Here we want to know what pressure brings the density of Ba2ZrTiO6 (Pmm2) to 6.095 g/cm³, within a tolerance of 0.010 g/cm³. Each step is a calculation with PBE using SIESTA. You cannot pick any value you like here. Runs are possible at 0, 2, 4 and 6 GPa, and at no other settings.

At 0 GPa, the first run comes out at 5.926 g/cm³.

So far the value is too low. Since pressure raises the density, the next setting should lie on the side this points to, so we try 2 GPa. It gives 6.011 g/cm³.

A straight line through the last two runs reaches the target at about 4.0 GPa. The nearest available setting is 4 GPa, which gives 6.092 g/cm³.

This result is close enough to the target of 6.095 g/cm³, and the search stops here after three runs.

The table below lists every run described above, in the order in which it was made.

| pressure (GPa) | density (g/cm³) |
|---|---|
| 0 | 5.926 |
| 2 | 6.011 |
| 4 | 6.092 |